Finding a target Young's modulus in crystals of four elements

The task is to find, among 9 crystals of four elements, a crystal with a Young's modulus of 370.5 GPa, give or take 8.0 GPa. We compute the candidates one by one with MACE-MPA-0 in MACE.

Here is the volume per atom of each candidate, taken from earlier calculations.

| candidate | structure | volume per atom (Å³) |
|---|---|---|
| Cd2Ag3BiO6 | C2/m | 16.6 |
| HfSi2GeO8 | Cmm2 | 9.5 |
| ScGa3B4O12 | R32 | 9.6 |
| Nb3Ni4WSi4 | Pm | 13.3 |
| Mg2Zn2TeSe3 | R3m | 27.2 |
| FeH2SeO5 | C2/c | 11.7 |
| AlGa3SbAs3 | Cm | 25.0 |
| Sr3Hf2NbO9 | P4/mmm | 14.0 |
| CaNb2PbO6 | P4/mmm | 13.5 |

Earlier results show a trend for crystals of four elements. A larger volume per atom usually comes with a lower Young's modulus. We choose candidates with this in mind.

The search begins with Mg2Zn2TeSe3. The result is 48.4 GPa. Since the result is too low, the next candidate has a smaller volume per atom: HfSi2GeO8, at 9.5 Å³, giving 374.1 GPa. That matches 370.5 GPa. The search ends after two runs.